This search varies the pressure for LiAlSi (half-Heusler). The target is a lattice parameter a of 5.80 Å, give or take 0.01 Å. The calculations use PBEsol in SIESTA. We can run at 0, 2.5, 5, 7.5 and 10 GPa. No other settings are possible.

First run: at 0 GPa, the value is 5.93 Å.

So far the result is too high. Since pressure usually shortens the lattice parameters, the next run uses 5 GPa. The result is 5.80 Å.

The tolerance is met, so the search ends. It took two runs in total.